For SnTe (rock salt), we search for the share of Sn replaced by Pb that brings the Debye temperature to 194 K, accepting any result within 2 K. All runs use PBE in Quantum ESPRESSO 7.5. Runs are available at 0, 25, 50, 75 and 100 % and at no other settings.

At 75 %, the starting point, the calculation yields 184 K.

That is below the target. To learn which way to go we need a second point, and at 50 % the result is 194 K. With this result inside the tolerance, we stop after two runs.